So for ZrHfNbVO8 (I-4), we're looking for the pressure where the change in volume per atom comes out at -2.215 %, within 0.100 %. The runs are r2SCAN, done in the unnamed code. Runs are possible at 1.5, 3, 4.5 and 6 GPa. That's the full list.

Let's begin at 6 GPa. We get -2.913 %. The first run used the extreme setting. Its value came out too low. That leaves one direction. We try 4.5 GPa and get -2.226 %. That is within the tolerance. We stop here.